Calculations with PBE in VASP were used to determine at which strain along [001] under uniaxial stress the band gap of RbCaIBr2 (Pmma) came to 3.383 eV, within 0.010 eV. Only the settings -2.4, -1.2, 0, +1.2 and +2.4 % were available for the runs.

A first run was made at +1.2 % and gave 3.463 eV. Too high a value had been obtained, and with only one run the direction was unclear. At +2.4 %, the second run gave 3.390 eV. Since this fell within the tolerance, the search stopped after two runs.